Data on RhO2 (rutile): biaxial strain in the (110) plane and the resulting volume per atom

The volume per atom of RhO2 (rutile) is to be brought to 10.17 Å³, within 0.03 Å³, by adjusting the biaxial strain in the (110) plane. Each setting is calculated with PET-MAD-S 1.6 using UPET 0.3.1. Calculations are available only at the following settings: -4.5, -3, -1.5 and 0 %.

The first run, at 0 %, gives 10.38 Å³. As the result to date is too high, and because stretching a crystal usually gives it more volume, the search moves to -1.5 %. This gives 10.16 Å³. As this falls within the tolerance, the search is complete. Between the runs, interpolation puts exactly 10.17 Å³ at about -1.43 %.